Searching among crystals of four elements for a target band gap

The aim is to find which of 8 crystals of four elements has a band gap of 1.6 eV, within 0.2 eV. The band gap is calculated for one candidate at a time with PBE0@PBE in GPAW 26.7.0. Before these calculations, the structures were relaxed with a different method, r2SCAN. For every candidate, the mean atomic mass is known beforehand, as shown below.

```json
[
  {"candidate": "TaSn2BiO6", "structure": "R-3", "mean atomic mass (u)": 72.3},
  {"candidate": "Li2SbAsO6", "structure": "R3", "mean atomic mass (u)": 30.7},
  {"candidate": "Zn2CdHgS4", "structure": "Cm", "mean atomic mass (u)": 71.5},
  {"candidate": "Mg6TeSeO12", "structure": "R-3", "mean atomic mass (u)": 27.2},
  {"candidate": "CsCSN", "structure": "Pnma", "mean atomic mass (u)": 47.7},
  {"candidate": "Pb6Te3Se2S", "structure": "Cm", "mean atomic mass (u)": 151.3},
  {"candidate": "CaGaGeH", "structure": "P3m1", "mean atomic mass (u)": 45.9},
  {"candidate": "Mg2SiGeO6", "structure": "R3", "mean atomic mass (u)": 24.5}
]
```

Earlier results for crystals of four elements show that those with a higher mean atomic mass mostly have a smaller band gap. This was used to guide the choice of the next candidate. Starting with Zn2CdHgS4, the calculated band gap is 2.5 eV. Too high, so a crystal with a higher mean atomic mass is tried: TaSn2BiO6, at 72.3 u, which gives 3.5 eV. Contrary to the rule of thumb, the result for TaSn2BiO6 is further from the target. This means the mean atomic mass is not all that counts, and another candidate is needed. Since the value is too high, the next candidate is Pb6Te3Se2S, with a higher mean atomic mass of 151.3 u. Its result is 1.5 eV. This is within the tolerance, and the search ended after three runs with this crystal.